The question for Ga2Ge2O5 (P-3m1) is at which pressure its volume per atom reaches 11.34 Å³, within 0.01 Å³. We answer it with LDA calculations in CP2K 2026.2. The calculations can only be run at the following settings: 0, 0.5, 1 and 1.5 GPa.

The search begins at 1.5 GPa, where the value is 11.13 Å³.

Our current result is too low. We know from physics that pressure lowers the volume per atom. This points to 1 GPa as the next setting, and the calculation gives 11.19 Å³.

A straight line through the last two runs reaches the target at about -0.25 GPa. The nearest setting available is 0 GPa, which gives 11.34 Å³.

Since this lies within the tolerance, no further runs are needed. In total the search took three runs.